The question here is which of 10 crystals of two elements has a band gap of 0.537 eV, within 0.050 eV. The band gap is calculated one candidate at a time with LDA+SOC in VASP.

The following table gives the mean atomic mass of all candidates, which is known beforehand.

```json
[
  {"candidate": "InP (zinc blende)", "mean atomic mass (u)": 72.9},
  {"candidate": "BP (zinc blende)", "mean atomic mass (u)": 20.9},
  {"candidate": "CuSn2 (fluorite)", "mean atomic mass (u)": 100.3},
  {"candidate": "AlSb (R-3m)", "mean atomic mass (u)": 74.4},
  {"candidate": "ZnTe (zinc blende)", "mean atomic mass (u)": 96.5},
  {"candidate": "AgSn2 (R-3m)", "mean atomic mass (u)": 115.1},
  {"candidate": "MgPd3 (Cu3Au type)", "mean atomic mass (u)": 85.9},
  {"candidate": "AlP (zinc blende)", "mean atomic mass (u)": 29.0},
  {"candidate": "CdSe (zinc blende)", "mean atomic mass (u)": 95.7},
  {"candidate": "GaP (zinc blende)", "mean atomic mass (u)": 50.3}
]
```

Among crystals of two elements, the band gap has mostly been found to decrease as the mean atomic mass becomes higher in earlier results, so this helped decide which candidate to try next.

For the first candidate, GaP, the calculated band gap is 1.369 eV.

The result lies above the target, so CdSe is tried next, as its mean atomic mass is higher (95.7 u). It gives 0.295 eV.

A linear estimate points to a mean atomic mass of about 85.5 u. Among the remaining crystals, MgPd3 is closest (85.9 u). For it, 0.000 eV is found.

The result for MgPd3 moved away from the target, against the rule of thumb, so the mean atomic mass is not all that counts. The search goes on from here. Since the result is below the target, a crystal with a lower mean atomic mass is chosen next. This is InP, whose mean atomic mass is 72.9 u, and it gives 0.564 eV.

This matches the target of 0.537 eV within the tolerance, so the search among the crystals ends here.